# Searching crystals of two elements for a target transverse speed of sound

Which of 10 crystals of two elements has a transverse speed of sound of 5.56 km/s, within 0.07 km/s? We answer this by calculating one candidate at a time with PET-OMAD-S in UPET. Earlier calculations already give the mean nearest-neighbour distance for every candidate. These values are collected in the following table.

| candidate | structure | mean nearest-neighbour distance (Å) |
|---|---|---|
| SiGe | NiAs type | 2.60 |
| CuRh3 | Cu3Au type | 2.64 |
| CrB | I4_1/amd | 1.95 |
| Mg2Ge | Pnma | 2.71 |
| Ta2Be | I4/mcm | 2.51 |
| BeAu | CsCl type | 2.54 |
| ScCu | CsCl type | 2.78 |
| Si7Sn | Amm2 | 2.38 |
| AgSe3 | Im-3m | 2.73 |
| LuRu | CsCl type | 2.85 |

The choice is guided by earlier results for crystals of two elements. In those, crystals with a larger mean nearest-neighbour distance mostly show a lower transverse speed of sound.

1. We start with Ta2Be and obtain a transverse speed of sound of 2.64 km/s.
2. That is too low, so a crystal with a smaller mean nearest-neighbour distance is next: CrB, with a mean nearest-neighbour distance of 1.95 Å. It gives 5.61 km/s.

The search is complete: this is the crystal we were after, found after two runs.